# Tuning the maximum zone-centre phonon frequency without LO shift of FeNiPBr (single layer) through the strain along the line at right angles to a shortest lattice vector under uniaxial stress

For FeNiPBr (single layer), the strain along the line at right angles to a shortest lattice vector under uniaxial stress is varied until the maximum zone-centre phonon frequency without LO shift reaches 442.9 cm⁻¹ within 0.6 cm⁻¹. Each run is a PBEsol calculation in the unnamed code. No values are stored for settings other than -1.6, -0.8, 0, +0.8 and +1.6 %.

The first run, at +1.6 %, gives 430.1 cm⁻¹.

Starting from an end of the range produced a value that was too low, so all remaining candidates lie on one side. Next in line is 0 %, with a result of 437.7 cm⁻¹.

A straight line through the last two runs reaches the target at about -1.09 %. The nearest available setting is -0.8 %, which gives 440.6 cm⁻¹.

By a linear estimate from the last two runs, the target lies at about -1.43 %. Running at -1.6 %, the nearest available setting, gives 443.0 cm⁻¹.

Since this lies within the tolerance of the target, no further runs are needed.